Strain normal to the plane of GaAlN2 (P3m1) versus biaxial strain in the (0001) plane: search for a target value

Runs with PBEsol in Quantum ESPRESSO determine at which biaxial strain in the (0001) plane the strain normal to the plane of GaAlN2 (P3m1) comes to -0.993 %, within 0.100 %. Results can be obtained for -2, -1, +1 and +2 %, but not for intermediate or other settings.

A first run at -1 % gives 0.509 %. The current value is too high, and a crystal that is stretched in a plane usually gets thinner across it. The search therefore moves to +1 %, which yields -0.519 %. The last two runs, joined by a straight line, point to about +1.9 %. The nearest setting, +2 %, gives -1.044 %. This lies within the tolerance, and the search is complete.